# The electron affinity of films with (110) faces: locating a target value

Exercise: which of 10 films with (110) faces has an electron affinity of 3.37 eV, within 0.08 eV? The electron affinity is calculated with PBE+D3 in SIESTA, one candidate at a time. Before these calculations, the structures had been relaxed with PBEsol.

Start with what is known. Earlier calculations give the following band gaps for the candidates.

```
candidate     crystal structure    film  band gap (eV)
Rb2Se3(110)              Cmc2_1  18.7 Å          0.843
AlAs(110)           zinc blende  14.1 Å          0.835
Ag3IBr2(110)             I4/mmm   8.7 Å          1.237
NaAgO(110)               I4/mmm  19.9 Å          1.439
LuPO4(110)             I4_1/amd   9.6 Å          4.716
SiO2(110)                rutile   5.9 Å          3.964
CsSrCl3(110)               Cmcm   8.3 Å          5.100
MgZnO2(110)              P4/mmm   4.2 Å          1.551
AlSb(110)           zinc blende  10.9 Å          0.494
MgO(110)              rock salt  11.9 Å          2.187
```

Among films with (110) faces, a larger band gap mostly goes with a smaller electron affinity. This is known from earlier results, and it guides our choice.

For AlAs(110), the first candidate, we get 4.39 eV.

This is too high. So we pick a crystal with a larger band gap: MgO(110), with 2.187 eV. It gives 2.16 eV.

A straight line through the last two results puts the target at a band gap of about 1.453 eV. Of the crystals left, NaAgO(110) comes nearest, with 1.439 eV. It gives 2.36 eV.

Too low. We move to a smaller band gap and choose Rb2Se3(110) (0.843 eV). This gives 2.77 eV.

After four runs, the search ends without a match for 3.37 eV. The band gap we need lies between 0.835 eV and 0.843 eV. This follows from the results and the rule that guided the search. No untried candidate lies in that window. The closest value we found was 2.77 eV, for Rb2Se3(110).